I ask at which strain along [001] under uniaxial stress the volume per atom of NiSi2 (fluorite) reaches 12.995 Å³, within 0.005 Å³, and answer this with PBEsol calculations in VASP. I could only run calculations at -4.5, -3, -1.5 and 0 %, so the answer is restricted to these settings.

I start at 0 % and obtain 13.051 Å³.
At this point my result was too high. It is known that stretching a crystal usually gives it more volume, so the next setting I chose was -3 %, and it yielded 12.994 Å³.
This is close enough to 12.995 Å³ to meet the tolerance, and I stopped there.
I estimate by interpolation between the runs that 12.995 Å³ exactly is reached at about -2.95 %.